Calculations with PET-OMAD-S in UPET were used to find the biaxial strain in the (001) plane that brings the volume per atom of SrAg2Si2 (I4/mmm) to 19.34 Å³ within 0.05 Å³. Within this data set, the setting takes the values -2, -1, 0, +1 and +2 % only.

The first run, at 0 %, gives 19.53 Å³. It is known that stretching a crystal usually gives it more volume. As the value so far is too high, the next run used -1 % and yielded 19.32 Å³. With this result inside the tolerance, the search is complete. It required two runs.